## Which of the crystals of 5 elements reaches a target formation energy

Among 10 crystals of 5 elements, we look for a formation energy of -1.692 eV/atom within 0.100 eV/atom, computing each candidate with PBEsol in VASP.

For each candidate, the volume per atom is known from earlier calculations. The table lists these values.

```
candidate      structure  volume per atom (Å³)
Sr2Cu2SeSF2         P4mm                  17.0
KNa2Ti2AgO6           C2                  13.8
LiY3TeSeS3           P-6                  35.5
KNaTaNbO6          F-43m                  12.5
In4B4As3PN4         P3m1                  14.5
In8CdHgSb8Se2         Cm                  33.6
Al4Ga3InAs2P6         Pm                  21.5
Ti3AlCoNiRh2        Amm2                  13.5
Zr2HfTiNb2N6        Amm2                  10.9
Ba2SrZrTi2O9       P-3m1                  13.0
```

Among crystals of 5 elements, a larger volume per atom mostly goes with a higher formation energy, according to earlier results. We use this to pick the next candidate.

Candidate one is Ti3AlCoNiRh2, which yields -0.625 eV/atom. To lower the result, we pick Zr2HfTiNb2N6, whose volume per atom is smaller at 10.9 Å³. The calculation gives -1.700 eV/atom. With its value inside the tolerance around the target of -1.692 eV/atom, this crystal completes the search after two runs.